The search asks which of 16 films that contain selenium has an ionisation energy of 6.16 eV, within 0.07 eV. The ionisation energy is calculated with PBE in VASP, one candidate at a time.

Earlier calculations supply the band gap of the candidates, and the table below gathers these values.

| candidate | crystal structure | film | band gap (eV) |
|---|---|---|---|
| ZnGeSeC(11-20) | R3m | 7.1 Å | 0.65 |
| PtSnSe4(110) | Imma | 5.4 Å | 0.15 |
| ZnHg2Se2S(010) | Cm | 4.2 Å | 1.48 |
| Zn2SeS(11-20) | R3m | 5.9 Å | 2.15 |
| ZnCdSeS(11-20) | P3m1 | 6.2 Å | 2.03 |
| Cd3TeSeS(11-20) | P3m1 | 6.6 Å | 1.49 |
| SnPb2Te2Se(10-10) | P-3m1 | 11.8 Å | 0.39 |
| BeSe(11-20) | wurtzite | 7.3 Å | 3.22 |
| MgZnSeS(11-20) | P3m1 | 4.0 Å | 3.10 |
| Li3PSe4(100) | I-42m | 8.9 Å | 1.25 |
| NaLiSe(110) | – | 10 Å, Li at the surface | 2.27 |
| In2CdSe4(101) | I-42m | 10.6 Å | 1.02 |
| Pb2SeS(110) | P4mm | 18.4 Å | 1.01 |
| Zn2Hg2TeSe2S(11-20) | R3m | 8.6 Å | 1.05 |
| NaBiSe2(001) | Fd-3m | 6.0 Å | 1.67 |
| Pd2TeSe3(100) | P2_1 | 18.2 Å | 0.46 |

In earlier results for films that contain selenium, a higher ionisation energy mostly appears together with a larger band gap, and the search used this relation to decide which candidates to calculate. A first calculation, for Li3PSe4(100), returns 5.41 eV. Since the value lies below the target, the search moves to a larger band gap and takes NaLiSe(110) (2.27 eV), which yields 5.25 eV. Contrary to the rule of thumb, NaLiSe(110) took the value further from the target. The band gap evidently does not decide the outcome by itself, and the search goes on. To bring the value up, the search turns to BeSe(11-20), which has a larger band gap of 3.22 eV. Its result is 6.19 eV. This crystal is therefore the one the search was looking for, found after three runs.